## Finding a crystal with a given bulk modulus among crystals of space group P6_222

This page records a search among 9 crystals of space group P6_222 for a bulk modulus of 127.95 GPa, with a tolerance of 5.00 GPa. Each candidate is calculated in turn with PBE in VASP. The table below lists the volume per atom for each candidate, taken from earlier calculations.

```json
[
  {"candidate": "MoSi2", "volume per atom (Å³)": 13.545},
  {"candidate": "SiO2", "volume per atom (Å³)": 14.026},
  {"candidate": "WPb2", "volume per atom (Å³)": 22.786},
  {"candidate": "VSi2", "volume per atom (Å³)": 12.770},
  {"candidate": "WSi2", "volume per atom (Å³)": 13.620},
  {"candidate": "MoPb2", "volume per atom (Å³)": 22.673},
  {"candidate": "WSn2", "volume per atom (Å³)": 19.940},
  {"candidate": "TiO2", "volume per atom (Å³)": 20.163},
  {"candidate": "ZnTe", "volume per atom (Å³)": 26.630}
]
```

Earlier results for crystals of space group P6_222 show that those with a larger volume per atom mostly have a lower bulk modulus, which guides the choice. We start with MoSi2, which gives 206.82 GPa. Since the value is too high, a crystal with a larger volume per atom comes next. That is TiO2, at 20.163 Å³, and it yields 76.83 GPa. Too low, then, so we look for a smaller volume per atom and pick SiO2 (14.026 Å³). The result is 134.96 GPa. Too high, then, so we look for a larger volume per atom and pick WSn2 (19.940 Å³). The result is 130.38 GPa. That makes this the crystal we were after, and the search is complete.